## How I found the share of Si replaced by Al for a chosen distance to the site's neighbours in Si7Ge (Cm)

To find the share of Si replaced by Al that brings the distance to the site's neighbours of Si7Ge (Cm) to 2.423 Å (within 0.002 Å), I ran a series of PBEsol calculations in GPAW 26.7.0. I can only run the calculations at 0, 3.57, 7.14 and 14.29 %, so the answer has to come from one of those settings.

First I tried 14.29 %. That gives 2.448 Å.

With the first run placed at one end of the range of settings and its result too high, all remaining candidates lie on a single side. Among them, 3.57 % comes next, and it gives 2.424 Å.

That falls inside the tolerance, and the search took two runs in total.